# Choosing from crystals that contain ruthenium on the basis of density

Among 14 crystals that contain ruthenium, one is sought whose density lies within 0.2 g/cm³ of 9.4 g/cm³. The density is obtained candidate by candidate from PET-OMat-S calculations in UPET. For all candidates the mean atomic mass is available in advance:

| candidate | structure | mean atomic mass (u) |
|---|---|---|
| TiCoRuMo | Pmmm | 75.95 |
| NiRu3 | Immm | 90.48 |
| TaNbRu6 | P4/mmm | 110.03 |
| Al7Cu2Ru5 | P4/mmm | 58.67 |
| RuW2 | P-3m1 | 156.25 |
| AlRuW | P3m1 | 103.96 |
| NiRuSi2 | Pmn2_1 | 53.98 |
| Co3Ni3Ru | R3m | 64.85 |
| CoRu2 | Fmmm | 87.02 |
| YIn2Ru3 | P6/mmm | 103.63 |
| NiCuRu | Fmm2 | 74.44 |
| NiCuRu2 | R-3m | 81.09 |
| Mn2Ru3 | Immm | 82.62 |
| CoRh3Ru2 | P3m1 | 94.97 |

In earlier results for crystals that contain ruthenium, those with a higher mean atomic mass have mostly shown a higher density. The search makes use of this.

The first calculation, for NiRu3, yields 11.3 g/cm³. With the result above the target, NiCuRu follows, having a mean atomic mass of 74.44 u, which is lower. Its result is 9.9 g/cm³. From the last two results, a linear estimate suggests a mean atomic mass of about 68.71 u. The remaining candidate nearest to this is Co3Ni3Ru (64.85 u), giving 9.4 g/cm³. With the target of 9.4 g/cm³ met within the tolerance, the search ends here, after three runs, with this crystal.